At which biaxial strain in the (110) plane does the volume per atom of GaSb (zinc blende) reach 29.3 Å³, give or take 0.1 Å³? Calculations with PBE+D4 in CP2K 2026.2 can answer that. The possible settings are 0, +0.8, +1.6 and +2.4 %. Runs at other values are not an option.

At 0 %, the first calculation comes out at 29.0 Å³. The value so far is too low. Since stretching a crystal usually gives it more volume, the next setting to try is +1.6 %, which gives 29.6 Å³. A straight line through the last two runs reaches the target at about +0.80 %. The nearest available setting is +0.8 %, which gives 29.3 Å³. This is close enough to the target of 29.3 Å³, and the search stops.